The density of 13 crystals that contain beryllium is calculated one by one with PBEsol in VASP until one comes within 0.200 g/cm³ of 7.374 g/cm³.

Each candidate's mean atomic mass is known beforehand and is shown in the following table.

| candidate | structure | mean atomic mass (u) |
|---|---|---|
| BeCd5Te4Se2 | P3m1 | 103 |
| Be2TeS | P-4m2 | 44 |
| LiBeP | P4/nmm | 16 |
| HfBeSi | P6_3/mmc | 72 |
| Mg3BeSeS3 | R3m | 32 |
| Y2BeAs2Te | P-6m2 | 77 |
| Zn3Be3Te2Se3S | P31m | 62 |
| Be3GeC2 | P6_3/mmc | 21 |
| BeHgS2 | P6_3mc | 68 |
| BeCdTeSe | Pmm2 | 82 |
| Be2SeS | I-42d | 32 |
| VBe12 | I4/mmm | 12 |
| Be2PtRu | P4/mmm | 79 |

Earlier results for crystals that contain beryllium show that those with a higher mean atomic mass mostly have a higher density. This guides the choice of the next candidate.

The first candidate is HfBeSi, and its density comes out as 8.642 g/cm³.

The result is too high. Turning to a lower mean atomic mass, the next candidate is Zn3Be3Te2Se3S (62 u), which gives 4.971 g/cm³.

According to a straight line through the last two results, a mean atomic mass of about 69 u should meet the target. The closest of the remaining crystals is BeHgS2, with 68 u, which gives 5.912 g/cm³.

The search stops without a match. Based on the values obtained so far, a suitable crystal would need a mean atomic mass from 68 u to 72 u, and no remaining candidate has one in that range. Of the crystals computed, HfBeSi came nearest, with 8.642 g/cm³.